**Tuning the band gap of MgAl2H8 (single layer) by biaxial strain in its plane**

The workflow varies the biaxial strain in its plane for MgAl2H8 (single layer). It stops when the calculated band gap is within 0.01 eV of 4.43 eV. All runs use PBEsol in GPAW 26.7.0. Only the settings 0, +0.5, +1 and +1.5 % are available for runs.

The starting setting is 0 %. The calculated value there is 4.48 eV. The first run used the setting at one end of the range, and its value is too high. Only settings on one side of it remain. The next run uses +0.5 %. It gives 4.43 eV. The result is close enough to the target. The search finishes after two runs.